Finding a crystal with a chosen minimum direct gap among films with (010) faces

Which of 9 films with (010) faces has a minimum direct gap of 0.510 eV, within 0.070 eV? I calculate the minimum direct gap candidate by candidate with r2SCAN in the unnamed plane-wave code. Known values of the mean nearest-neighbour distance, from earlier calculations, for each candidate:

| candidate | crystal structure | film | mean nearest-neighbour distance (Å) |
|---|---|---|---|
| SnSiO4(010) | Cmmm | 6.5 Å | 1.839 |
| BaSrZn2S2O2(010) | Amm2 | 5.8 Å | 2.193 |
| HgP4(010) | P2_1/c | 7.8 Å | 2.266 |
| Al2GaInSbAs3(010) | Cm | 6.2 Å | 2.489 |
| AgSbSe(010) | Pnma | 6.4 Å | 2.553 |
| Al6As5P(010) | Cm | 6.0 Å | 2.408 |
| LaSbO4(010) | Pbcn | 12.9 Å | 2.027 |
| RuAs2(010) | Pnnm | 15.4 Å | 2.428 |
| AlGaInAs3(010) | – | 10 Å, As at the surface | 2.488 |

Among films with (010) faces, a larger mean nearest-neighbour distance has mostly gone with a smaller minimum direct gap in earlier results. I let this guide my choice.

1. For the first candidate, Al6As5P(010), the result is 0.723 eV.
2. The value is above the target. I move to RuAs2(010), whose mean nearest-neighbour distance is larger (2.428 Å), and obtain 0.480 eV.

With this crystal the target is met, and I end the search after two runs.